# Finding a crystal with a target effective electron mass among crystals that contain arsenic

We want to find, among 12 crystals that contain arsenic, one with an effective electron mass of 0.392 mₑ (within 0.010 mₑ). Each candidate is calculated in turn using PBEsol in GPAW.

For each candidate we already have the minimum direct gap from earlier calculations:

```
candidate	structure	minimum direct gap (eV)
CaBe2As2	P-3m1	1.339
TaAsO4	Cmmm	0.990
Li7TaAs4	C2/c	1.751
Al3InAs3P	Pm	1.191
MgZnAs2O7	C2	2.778
K3Li3AsP	R3m	1.215
Al2Ga3InAs6	P31m	0.417
BAs	zinc blende	3.258
Al2Ga5InAs8	Cm	0.388
NaLi5As2	P3m1	1.186
AlIn4As2P3	Cm	0.566
CaZn2As2	P-3m1	0.448
```

Among crystals that contain arsenic, the earlier results show a trend: a larger minimum direct gap mostly comes with a larger effective electron mass. This tells us where to look.

For the first calculation I took NaLi5As2. The result is 0.328 mₑ. This is too low. Going to a larger minimum direct gap leads to CaBe2As2, at 1.339 eV, which gives 0.392 mₑ. So this is the one, and the search ends after two runs.